# Finding a target maximum zone-centre phonon frequency without LO shift among crystals of space group P-6m2

Target: a maximum zone-centre phonon frequency without LO shift of 696.5 cm⁻¹, within 20.0 cm⁻¹. Candidates: 11 crystals of space group P-6m2. Method: PBEsol in VASP 6.6.1, one calculation at a time. Earlier calculations give the bulk modulus of each candidate:

| candidate | bulk modulus (GPa) |
|---|---|
| CsZnAs | 33.2 |
| CsZnP | 38.6 |
| HfTaAlC | 177.5 |
| KPb2PCl2 | 34.7 |
| Ca2BrCl3 | 26.6 |
| CsZnSb | 26.8 |
| Ba3SeS2 | 43.3 |
| Ta4NbC5 | 306.2 |
| BaAlSi | 51.7 |
| Y4As2Se3 | 60.5 |
| BaCuAs | 59.1 |

In crystals of space group P-6m2, the maximum zone-centre phonon frequency without LO shift is mostly higher where the bulk modulus is higher. Earlier results show this, and we use it to choose.

The first candidate is HfTaAlC. Its maximum zone-centre phonon frequency without LO shift comes out at 650.1 cm⁻¹.

The result is below the target. So the next pick is Ta4NbC5, with a higher bulk modulus of 306.2 GPa. It gives 683.4 cm⁻¹.

The tolerance is met, so this is the crystal we wanted.